Finding the pressure that gives CdCO3 (R-3c) the wanted band gap

The goal is a band gap of 5.483 eV for CdCO3 (R-3c), within 0.020 eV. We change the pressure and calculate the band gap with PBE0@PBE, using GPAW 26.7.0. The crystal structures were relaxed beforehand with another method, PBEsol. You can run the calculation at 0, 3, 6 and 12 GPa, but at no other setting.

The first run is at 12 GPa. It gives 5.969 eV.

The first run used the setting at one end of the range, and its value is too high. Only settings on one side are left. The next run uses 6 GPa. It gives 5.765 eV.

From the last two runs, a straight line points to about -2.3 GPa. We use 0 GPa, the nearest available setting. The result is 5.474 eV.

The result is within the tolerance. The search is done.

The table below lists all runs in the order in which they were made.

<table>
<tr><th>pressure (GPa)</th><th>band gap (eV)</th></tr>
<tr><td>12</td><td>5.969</td></tr>
<tr><td>6</td><td>5.765</td></tr>
<tr><td>0</td><td>5.474</td></tr>
</table>